Which biaxial strain in its plane gives Ga5InTe5Se (single layer) a minimum direct gap of 1.210 eV, within 0.006 eV? Calculations with PBE in VASP settle this. The workflow accepts only 0, +0.75, +1.5 and +2.25 % as settings, so the answer has to come from this list.

We start at 0 % and get 1.326 eV.

We begin at the edge of the range and get a value that is too high. This leaves one direction open, so we continue with +0.75 % and obtain 1.291 eV.

A straight line through the last two runs reaches the target at about +2.49 %. The nearest available setting is +2.25 %, which gives 1.209 eV.

With this result inside the tolerance, the search is complete.

All runs from this page appear in the following table in the order in which they were made.

```
strain (%)  minimum direct gap (eV)
0                             1.326
0.75                          1.291
2.25                          1.209
```